We run GPAW with PBE+D3(BJ) at several values of the number of layers until the minimum direct gap of GaSe (P6_3/mmc) lies within 0.05 eV of 1.32 eV. Runs are possible only at 1, 2, 3 and 4 layers, and the search therefore stays within this set.

The first run, at 2 layers, gives 1.58 eV. This is too high, and one run does not show which way to go, so we make a second run at 3 layers. It gives 1.32 eV. With this result inside the tolerance around the target of 1.32 eV, the search concludes after two runs.